We look for a volume per atom of 22.70 Å³, within 0.30 Å³, among 10 crystals of space group Immm that contain arsenic. Each candidate gets its own PBE calculation in VASP 6.6.1. The table lists the mean atomic mass of each candidate, which is already known:

\begin{tabular}{lr}
\hline
candidate & mean atomic mass (u) \\
\hline
AlGa2As3 & 65 \\
CsAs3 & 89 \\
Ga3BAs2 & 62 \\
Sn2As2Te & 103 \\
As2O & 55 \\
Sc3As & 52 \\
Sb2As2C & 81 \\
Ca2CuAs3 & 61 \\
AlIn2B2As & 59 \\
Si6As & 35 \\
\hline
\end{tabular}

Earlier results for crystals of space group Immm that contain arsenic show that a higher mean atomic mass mostly goes with a larger volume per atom. This guides the choice among these candidates.

1. AlIn2B2As is calculated first and gives 19.70 Å³.
2. Since the result is too low, the next choice is Sb2As2C, with a higher mean atomic mass of 81 u. The calculation gives 22.54 Å³.

After two runs, Sb2As2C reaches 22.54 Å³, which meets the target of 22.70 Å³.